# A search among crystals that contain magnesium for a chosen lattice thermal conductivity at 300 K

To find a crystal among 10 crystals that contain magnesium with a lattice thermal conductivity at 300 K of 22.2 W/(m K), within 0.8 W/(m K), the candidates were calculated one by one with PBEsol, using the unnamed code.

Before the search, the Debye temperature of every candidate was available from earlier work, and these values were tabulated as follows.

| candidate | structure | elastic Debye temperature (K) |
|---|---|---|
| Mg3ZnSi2O8 | R-3m | 807.3 |
| MgZnCd2O4 | Amm2 | 304.0 |
| MgO | rock salt | 922.7 |
| MgHg2Te3 | P3m1 | 143.7 |
| Mg2AlAgSe4 | I-42m | 226.7 |
| MgCu2GeTe4 | I-42m | 208.1 |
| MgIn2O4 | spinel | 452.3 |
| Mg2ZnCdS4 | P3m1 | 288.9 |
| MgAg2SnS4 | I-42m | 218.9 |
| Mg3ZnGe2O8 | R-3m | 667.2 |

Among crystals that contain magnesium, earlier results had shown that a higher Debye temperature was mostly accompanied by a higher lattice thermal conductivity at 300 K. I used this to choose the next candidate. The search began with MgHg2Te3, which gave 1.7 W/(m K). As the result lay below the target, MgIn2O4 was taken next for its higher Debye temperature of 452.3 K, and it gave 22.5 W/(m K). This crystal therefore matched the target of 22.2 W/(m K), and the search was complete after two runs.